The question for this part of the work was which of 10 sheets that contain iodine reaches an electron affinity of 4.545 eV, within 0.060 eV. We answered it with LDA calculations in GPAW, one candidate after another. All calculations start from structures that had previously been relaxed with PBE+D3(BJ).

Previous calculations provide the band gap for all candidates, which are summarised in the table that follows.

| candidate | form | band gap (eV) |
|---|---|---|
| TeI | single layer | 0.6 |
| MgI2 | 3 layers | 3.6 |
| PbI2 | 3 layers | 2.2 |
| YIO | 2 layers | 3.3 |
| NbI2O | 2 layers | 0.6 |
| YBiI6 | single layer | 3.0 |
| MgHgI4 | single layer | 1.9 |
| MnPbI2Cl2 | 2 layers | 1.5 |
| Sb2SeSI2 | 2 layers | 1.3 |
| CdPbI4 | 2 layers | 2.2 |

The selection was guided by the trend seen earlier for sheets that contain iodine, in which a larger band gap mostly comes with a smaller electron affinity.

1. We began with NbI2O and obtained an electron affinity of 4.670 eV.
2. Since the value lay above the target, the next candidate was Sb2SeSI2, which has a larger band gap of 1.3 eV, and its calculation returned 4.646 eV.
3. That was higher than wanted, so the search continued with MnPbI2Cl2, which has a larger band gap at 1.5 eV. Its result was 4.529 eV.

With this result the sought crystal had been found, and no further candidates were examined.